Screening crystals that contain aluminium for a target minimum direct gap

To find which of 13 crystals that contain aluminium has a minimum direct gap of 2.243 eV within 0.100 eV, I calculated the minimum direct gap for one candidate at a time with HISS in the unnamed code. For each candidate, the mean nearest-neighbour distance is known from earlier work. The table lists them.

| candidate | structure | mean nearest-neighbour distance (Å) |
|---|---|---|
| AlGa2Au3O6 | C2/m | 1.97 |
| Al2Au2SeS3 | C2 | 2.31 |
| Al2Ga4As3P3 | P3m1 | 2.38 |
| AlGaIn2Te4 | I-42m | 2.82 |
| AlInAu2O4 | R-3m | 2.04 |
| Al3InSb4 | Pmm2 | 2.68 |
| Al2GaIn2N5 | R3m | 1.93 |
| AlGaAu2O4 | R-3m | 1.98 |
| Al2O3 | R-3c | 1.85 |
| Al2GaIn2As5 | R3m | 2.48 |
| Al6SbAs4P | P3m1 | 2.45 |
| Al2Ag2SeS3 | C2 | 2.35 |
| Al2Ga4Sb3P3 | P3m1 | 2.45 |

A rule of thumb from earlier work on crystals that contain aluminium: where the mean nearest-neighbour distance is larger, the minimum direct gap is mostly smaller. This guides the choice here. First up is AlGaIn2Te4, with a minimum direct gap of 0.380 eV. The result is below the target, so I moved to a crystal with a smaller mean nearest-neighbour distance, namely Al2GaIn2As5 (2.48 Å). That gives 1.420 eV. Fitting a straight line to the last two results gives a mean nearest-neighbour distance of about 2.21 Å. The remaining candidate closest to that is Al2Au2SeS3 (2.31 Å), and it comes out at 2.940 eV. The linear estimate through the last two runs is a mean nearest-neighbour distance near 2.39 Å. The best match left is Al2Ga4As3P3, with 2.38 Å, giving 2.230 eV. So this crystal is the one, found after four runs.